**Screening of crystals with the cubic perovskite structure for a target minimum direct gap**

The minimum direct gap of 10 crystals with the cubic perovskite structure is computed candidate by candidate at the PBE level in FLEUR MaX-R8.1 until a value of 2.667 eV within 0.200 eV is obtained. Prior to these calculations, all structures were relaxed with PBEsol.

The mean atomic mass of each candidate, known beforehand, is listed below.

```json
[
  {"candidate": "KBaH3", "mean atomic mass (u)": 35.89},
  {"candidate": "AlBiO3", "mean atomic mass (u)": 56.79},
  {"candidate": "NaMgF3", "mean atomic mass (u)": 20.86},
  {"candidate": "CsMgF3", "mean atomic mass (u)": 42.84},
  {"candidate": "LiZnF3", "mean atomic mass (u)": 25.86},
  {"candidate": "ZrGeO3", "mean atomic mass (u)": 42.37},
  {"candidate": "BaZrO3", "mean atomic mass (u)": 55.31},
  {"candidate": "MgSnO3", "mean atomic mass (u)": 38.20},
  {"candidate": "YAlO3", "mean atomic mass (u)": 32.78},
  {"candidate": "NaPbI3", "mean atomic mass (u)": 122.18}
]
```

In previous results for crystals with the cubic perovskite structure, the mean atomic mass and the minimum direct gap tend to move in opposite directions, so a higher mean atomic mass is taken to indicate a smaller minimum direct gap when candidates are selected.

The first candidate, LiZnF3, yields a minimum direct gap of 5.545 eV. The value exceeds the target, so a candidate with a higher mean atomic mass is chosen. For AlBiO3 (56.79 u), 1.999 eV is obtained. A linear estimate from the last two results puts the target near a mean atomic mass of 50.96 u. The nearest remaining candidate, BaZrO3, with 55.31 u, yields 3.431 eV. The wanted crystal could not be located among the candidates examined. It is inferred from the results and the governing rule that its mean atomic mass lies between 55.31 u and 56.79 u, a range in which no untried candidate is found. Across the three runs performed, the closest value, 1.999 eV, was computed for AlBiO3.